The search covers 15 films that contain lanthanum and seeks a density of states near the Fermi level of 0.808 states/eV per atom, within 0.040 states/eV per atom. The density of states near the Fermi level of each candidate is calculated separately with PBE in VASP. The mean nearest-neighbour distance of the candidates, as obtained in earlier calculations, is summarised in the following table.

```
candidate        crystal structure                    film  mean nearest-neighbour distance (Å)
LaNi2B2C(100)               I4/mmm                   3.8 Å                                1.828
LaPtGe(110)                 I4_1md                   7.6 Å                                2.677
LaSbTe(100)                 P4/nmm                  11.1 Å                                3.147
LaAl2Ge2(11-20)              P-3m1                   6.5 Å                                2.658
LaTe(001)                rock salt                  19.5 Å                                3.192
LaZnNi(10-10)                P-62m                  18.9 Å                                2.731
SrLaI4(001)                   C2/c                   9.3 Å                                3.267
La3Sn(111)              Cu3Au type                  11.7 Å                                3.426
La2BC3(001)                      –  13 Å, B at the surface                                1.765
LaSi(100)                     Cmcm                   9.2 Å                                2.757
LaPt2SiGe(100)              P4/nmm                   4.4 Å                                2.553
La2InCu2(101)               P4/mbm                   7.1 Å                                2.770
LaY(10-10)                    R-3m                   7.4 Å                                3.465
LaC2(001)                   I4/mmm                  13.1 Å                                1.718
LaCoSi(100)                      –  8 Å, Si at the surface                                2.464
```

For films that contain lanthanum, earlier results indicate that the mean nearest-neighbour distance and the density of states near the Fermi level mostly rise together: a larger mean nearest-neighbour distance tends to accompany a higher density of states near the Fermi level. The choice of candidates follows this.

The search starts with LaPtGe(110), whose density of states near the Fermi level comes out as 0.742 states/eV per atom. The result lies below the target. The search therefore moves to La2InCu2(101), whose mean nearest-neighbour distance is larger at 2.770 Å, and obtains 0.929 states/eV per atom. To bring the value down, the next candidate is LaZnNi(10-10), with a smaller mean nearest-neighbour distance of 2.731 Å. Its result is 0.796 states/eV per atom. This is the crystal that was looked for, and the search ends.